The aim is a volume per atom of 23.153 Å³ for SnS2 (Fd-3m), within 0.050 Å³. The share of Sn replaced by Hf required is searched for with PBEsol in VASP. Calculations are available for 0, 25, 50, 75 and 100 % only.

A first run at 50 % gives 22.778 Å³. As the result is too low and its dependence on the setting is not yet known, 25 % is tried as a second point. It yields 22.971 Å³. From the last two runs, a straight line suggests about 1 %. The closest setting available is 0 %, which yields 23.130 Å³. The target is thus met within the tolerance after three runs.